Pressure required for a chosen lattice parameter b in Ta3NbCN3 (Cm)

The aim is to find the pressure at which Ta3NbCN3 (Cm) has a lattice parameter b of 3.1517 Å to within 0.0030 Å, using PBEsol in VASP. Calculations can only be run at the following settings: 0, 3, 6 and 12 GPa.

We started at 3 GPa, which gives 3.1607 Å.

The value so far is too high. Since pressure usually shortens the lattice parameters, the next run uses 6 GPa, which gives 3.1455 Å. Neither 3 GPa nor 6 GPa gets within the tolerance of the target, although 3.1517 Å lies between their results and the two settings are neighbours. The nearer is 6 GPa, giving 3.1455 Å. Interpolating linearly gives about 4.8 GPa.